Search over share of Sb replaced by P for InSb (I-4m2). Goal: density = 4.985 g/cm³ within 0.040 g/cm³. Runs: PBE, GPAW 26.7.0. Runs are available only at 0, 33.3, 66.7 and 100 %.

At 100 %: 4.600 g/cm³. Result of the first run is below the target. That run already sat at the limit of the range, so the search can only move one way. 33.3 % gives 5.243 g/cm³. Estimate by straight line: 60 %. Next run at 66.7 %: 4.974 g/cm³. The result is close enough to 4.985 g/cm³. Search ends.